# Search over share of Si replaced by Sn for a set density of SiO2 (P6_3/mmc)

The question is which share of Si replaced by Sn brings the density of SiO2 (P6_3/mmc) to 2.91 g/cm³, within 0.04 g/cm³. Calculations with PBEsol in VASP 6.6.1 answer it. The set of possible settings is limited to 0, 25, 50, 75 and 100 %.

The first run, at 50 %, gives 2.60 g/cm³.

The result lies below the target. With one point, the trend is unknown. The next run, at 100 %, gives 2.89 g/cm³. This is within the tolerance. The search ends.